This section searches 13 crystals of space group R-3c that contain oxygen for a net spin moment per atom of 0.367 μB within 0.090 μB, calculating one candidate after another with PBE in the unnamed code. Earlier calculations give the following values of mean nearest-neighbour distance for the candidates.

```json
[
  {"candidate": "LaCoO3", "mean nearest-neighbour distance (Å)": 2.0464},
  {"candidate": "ScMnO3", "mean nearest-neighbour distance (Å)": 1.9982},
  {"candidate": "VBO3", "mean nearest-neighbour distance (Å)": 1.5175},
  {"candidate": "V2O3", "mean nearest-neighbour distance (Å)": 1.9712},
  {"candidate": "YMnO3", "mean nearest-neighbour distance (Å)": 2.0403},
  {"candidate": "FeCO3", "mean nearest-neighbour distance (Å)": 1.4679},
  {"candidate": "GdMnO3", "mean nearest-neighbour distance (Å)": 2.0514},
  {"candidate": "Fe2O3", "mean nearest-neighbour distance (Å)": 1.8948},
  {"candidate": "Gd2O3", "mean nearest-neighbour distance (Å)": 2.2870},
  {"candidate": "MnCO3", "mean nearest-neighbour distance (Å)": 1.4785},
  {"candidate": "LaMnO3", "mean nearest-neighbour distance (Å)": 2.0878},
  {"candidate": "LaFeO3", "mean nearest-neighbour distance (Å)": 2.0668},
  {"candidate": "ScFeO3", "mean nearest-neighbour distance (Å)": 1.9387}
]
```

The choice is guided by earlier results for crystals of space group R-3c that contain oxygen, in which a larger mean nearest-neighbour distance was mostly accompanied by a larger net spin moment per atom.

The first candidate is ScMnO3, with a net spin moment per atom of 0.800 μB. The result exceeds the target. The next candidate has a smaller mean nearest-neighbour distance: Fe2O3 (1.8948 Å), giving 0.400 μB. Fe2O3 meets the target with 0.400 μB.